Searching crystals that contain lead for a target mean nearest-neighbour distance

The mean nearest-neighbour distance should be 2.648 Å, within 0.030 Å. Candidates: 12 crystals that contain lead, calculated in turn with PBE+D3(BJ) in GPAW.

The mean atomic mass is already known for every candidate:

| candidate | mean atomic mass (u) |
|---|---|
| ZnPbTe2 (P6_3mc) | 131.94 |
| HgPbI4 (P3m1) | 152.56 |
| BaPb2Bi2 (P-3m1) | 193.94 |
| GePbAs2 (P3m1) | 107.42 |
| TiPb2Se2S4 (P-3m1) | 83.16 |
| SnPbS4 (P3m1) | 75.69 |
| CdPbI4 (P3m1) | 137.87 |
| PbO (Pmn2_1) | 111.60 |
| ZnPbI4 (P3m1) | 130.03 |
| Ba2SnPbF8 (P4mm) | 62.71 |
| CdPbTe2 (R3m) | 143.70 |
| ZrPbBr2O2 (P4mm) | 81.70 |

Earlier results for crystals that contain lead show that those with a higher mean atomic mass mostly have a larger mean nearest-neighbour distance. This guides the choice of the next candidate.

Run 1, ZnPbI4: 3.048 Å. Too high, so a crystal with a lower mean atomic mass is next: TiPb2Se2S4 (mean atomic mass 83.16 u). It gives 2.652 Å. This crystal meets the target within the tolerance. The search stops here.